We search 9 crystals that contain tantalum for an elastic constant C11 of 191 GPa, allowing 7 GPa. One candidate at a time is calculated with MACE-MPA-0 in MACE 0.3.16. Previous calculations supply the volume per atom for all candidates. They are collected in the following table.

```
candidate	structure	volume per atom (Å³)
TaAlPb2O6	Fm-3m	12.5
Ta2MoN3	P-6	11.0
Ta2NbRu3	P4/mmm	16.2
TaNb2CrN4	R-3m	10.3
Ta3Cu2	P-3m1	16.5
Ta3Co7Mo3	R3m	13.1
TiTa3C4	Pm-3m	10.9
TaAl5CuW	P4/mmm	14.8
Ta2AlRuPb4O12	I4/mmm	13.0
```

Earlier results hold a useful trend for crystals that contain tantalum. Their elastic constants C11 mostly fall as their volumes per atom rise, so a larger volume per atom points to a lower elastic constant C11, and this guides the choice.

We start with TaAl5CuW and obtain 203 GPa. Above the target: the next choice is Ta2NbRu3, with a larger volume per atom of 16.2 Å³, giving 295 GPa. The rule of thumb fails for Ta2NbRu3, whose result moved away from the target. The volume per atom is therefore not the only thing that counts. To lower the result, a candidate with a larger volume per atom is selected: Ta3Cu2 (16.5 Å³), giving 189 GPa. That meets the tolerance. The search ends here after three runs.